Using PBE0 in VASP, we calculate the band gap of 15 crystals that contain platinum one at a time until one lies within 0.100 eV of 2.121 eV. The crystal structures were relaxed with r2SCAN before these calculations.

The mean atomic mass needs no new calculation. Its values for all candidates are:

```
candidate          structure  mean atomic mass (u)
Hf2Pt2SeS7                Cm                 87.54
Cs2PtI3F3               Fmm2                 99.84
Cs2PtBr3F3              Fmm2                 84.18
Ti4PdPt3Si4            P-43m                 82.96
Cs2PtH3F3               Fmm2                 57.88
Ti4PdPt3Sn4            P-43m                113.16
La4PtO8                 Cmmm                 67.59
NbInPt          half-Heusler                134.27
BaPtS3              P6_3/mmc                 85.72
Ti4PdPt3Si2Sn2          Cmm2                 98.06
Cs2PtCl3F3              Fmm2                 69.36
Ti4PdPt3SiSn3            R3m                105.61
ZrPtSn2Se8              C2/m                 96.29
NbTlPt          half-Heusler                164.12
Ti4PdPt3Si3Sn            R3m                 90.51
```

The search is guided by earlier results for crystals that contain platinum: where the mean atomic mass is higher, the band gap is mostly smaller.

1. For Ti4PdPt3Si4, the first candidate, the calculation gives 2.253 eV.
2. This is too high, so the next candidate has a higher mean atomic mass: BaPtS3, with 85.72 u. It gives 2.265 eV.
3. Against expectation, BaPtS3 moved the result away from the target. The mean atomic mass alone does not decide, and the search continues. Since the value is above the target, the next choice is Ti4PdPt3Si3Sn, whose mean atomic mass is higher at 90.51 u. The result is 2.041 eV.

This is the crystal the search was looking for.